At which share of Pt replaced by Al does the volume per atom of ThPt3 (P6_3/mmc) reach 18.9 Å³, within 0.3 Å³? Calculations with PBEsol in the unnamed plane-wave code answer this. The choice is limited to 0, 33.3, 66.7, 83.3 and 100 %, since runs are possible only there.

The first result, at 100 %, is 20.8 Å³. At the first setting, which lies at one end of those available, the value is too high. It follows that the next candidate is 66.7 %. This run gives 19.8 Å³. Through the last two results, a straight line meets the target at about 37 %, so the next run is at 33.3 %. It gives 19.7 Å³. The target is still further on, so 0 % comes next. It gives 18.3 Å³. The target of 18.9 Å³ falls between the results for the adjacent settings 0 % and 33.3 %, and neither is within the tolerance. Interpolation gives about 14 %. Of the settings available, 0 % is closest, with 18.3 Å³.